We search among 13 films that contain oxygen for one with an electron affinity of 4.303 eV. A difference of 0.100 eV is allowed. Each candidate is calculated in turn with PW91 in GPAW. The crystal structures were relaxed beforehand with PBEsol.

The band gap of every candidate is known from earlier calculations. Here they are.

```
candidate       crystal structure                     film  band gap (eV)
AlGaO3(0001)                  R-3                   17.7 Å          3.841
Bi2SeO2(101)               I4/mmm                    7.4 Å          1.702
MgZnO2(010)                     –  11 Å, Mg at the surface          1.744
LiNbO3(0001)                  R-3                   18.9 Å          3.822
SiO2(10-10)                P3_121                   10.0 Å          3.951
MgZn2SnO4(010)                  –  11 Å, Sn at the surface          2.116
ZnO(001)                rock salt                   14.9 Å          0.874
BeO(11-20)               wurtzite                    5.4 Å          5.833
LiTaO3(11-20)                 R3c                    7.7 Å          2.956
Nb2O5(010)                   Pmmn                   12.9 Å          1.057
BaSrO2(110)                P4/mmm                   10.7 Å          1.899
TiO2(100)                       –   12 Å, O at the surface          1.592
Te3Se2O10(001)                  –   9 Å, Se at the surface          2.379
```

Among films that contain oxygen, a larger band gap mostly goes with a smaller electron affinity. Earlier results show this. It guides our choice. We begin with MgZnO2(010) and obtain 3.520 eV. This is too low. So we pick a crystal with a smaller band gap: ZnO(001), with 0.874 eV. It gives 4.278 eV. The result is close enough to 4.303 eV, and the search stops here.